# Setting the minimum direct gap of GeO2 (rutile) through the choice of biaxial strain in the (001) plane

Target: a minimum direct gap of 3.505 eV for GeO2 (rutile), give or take 0.020 eV. The setting to find is the biaxial strain in the (001) plane. Calculations are done with HSE03 in VASP. Before these calculations, the structures had been relaxed with PBEsol. The available settings are -1.5, 0, +1.5 and +3 %. There are no runs at any other setting.

The first run is at +1.5 % and gives 3.160 eV. +3 % next, since the result is too low and a single run shows no direction. It gives 3.049 eV. Wrong direction. We go to 0 %, on the other side, and get 3.311 eV. On a straight line through the last two results, the target sits at about −2.2 %. At −1.5 %, the nearest setting, we get 3.494 eV. That is within the tolerance, so the search stops here.